**Picking one of the crystals that contain phosphorus by its band gap**

Task: which of 14 crystals that contain phosphorus has a band gap of 1.468 eV, within 0.060 eV? We calculate the band gap with PBE+D3(BJ) in Quantum ESPRESSO 7.5, one candidate at a time. Before these calculations, the structures were relaxed with a different method, PBEsol. The mean atomic mass of each candidate is already known. It is listed below.

| candidate | structure | mean atomic mass (u) |
|---|---|---|
| AlGa4In2P7 | Imm2 | 53.7 |
| Al4As3P | R3m | 45.5 |
| Al3Ga2InP6 | Cm | 43.4 |
| Na3PS4 | P-42_1c | 28.5 |
| Ga2PN | P-4m2 | 46.1 |
| SnPI | Cm | 92.2 |
| Al4SbAs2P | Pm | 51.3 |
| Al2GaAs2P | P3m1 | 50.8 |
| Cd4AsPCl2 | Pm | 78.3 |
| GaInP2 | P-4m2 | 61.6 |
| AlB5As2P4 | Cm | 29.6 |
| InP | zinc blende | 72.9 |
| GaIn3Sb2P2 | Cmm2 | 90.0 |
| Ca3AsP | Pmm2 | 45.2 |

Which candidate comes next? For crystals that contain phosphorus, earlier results help. A higher mean atomic mass there mostly means a smaller band gap.

Candidate 1 is Al2GaAs2P. We get a band gap of 1.283 eV. This is too low. So we pick a crystal with a lower mean atomic mass: Ca3AsP, with 45.2 u. It gives 1.201 eV. The result for Ca3AsP moved away from the target. This goes against the rule of thumb. So the mean atomic mass is not all that counts. We continue the search. As the value is below the target, Al3Ga2InP6 is chosen next for its lower mean atomic mass of 43.4 u. It yields 1.471 eV. So this crystal is the one we wanted. We stop.